Which of 11 crystals of space group P3m1 has a band gap of 3.024 eV, within 0.200 eV? The band gap is calculated with PBE0@PBE in GPAW, one candidate at a time. Structures used here come from an earlier relaxation with PBE. The mean atomic mass of each candidate is already known and is listed below.

| candidate | mean atomic mass (u) |
|---|---|
| MgCdO2 | 42 |
| Cd2TeSe | 108 |
| MgHgS2 | 72 |
| GaInAsP | 73 |
| ZnBeO2 | 27 |
| Al2GaP3 | 36 |
| LaYO3 | 55 |
| Mg2ZnAsP | 44 |
| Al2GaBP4 | 32 |
| MgZnCdTe3 | 97 |
| Si3SnO8 | 28 |

The choice is guided by earlier results for crystals of space group P3m1: those with a higher mean atomic mass mostly have a smaller band gap.

The first candidate is MgZnCdTe3, with a band gap of 2.411 eV. GaInAsP follows, as its mean atomic mass of 73 u is lower and the last result was too low. The result is 1.362 eV. Against the rule of thumb, GaInAsP lies further from the target, which shows that mean atomic mass alone does not decide. The search continues. Mg2ZnAsP follows, as its mean atomic mass of 44 u is lower and the last result was too low. The result is 1.891 eV. Since the result is too low, ZnBeO2 is chosen for its lower mean atomic mass (27 u). It gives 4.704 eV. Drawing a straight line through the last two results points to a mean atomic mass of about 37 u. Al2GaP3, with 36 u, is nearest among those left and gives 2.928 eV. With the target of 3.024 eV met within the tolerance, this crystal is the one that was looked for.